Setting share of Cd replaced by Hg to reach a chosen band gap in ZnCd3Se2S2 (Pmm2)

At which share of Cd replaced by Hg does the band gap of ZnCd3Se2S2 (Pmm2) reach 2.52 eV, within 0.06 eV? This is determined here through PBE0 calculations in VASP 6.6.1. All calculations start from geometries previously relaxed with r2SCAN. The admissible settings are limited to 0, 33.3, 66.7 and 83.3 %.

At 66.7 %, the initial calculation yields 1.64 eV. This is too low. As a single run does not show which direction to take, a second run is made at 83.3 %. It gives 1.44 eV.

The last step went the wrong way, so 0 %, on the other side, is tried next. It gives 2.55 eV. With this result inside the tolerance, the search stops. By interpolation, a value of precisely 2.52 eV corresponds to roughly 2.2 %.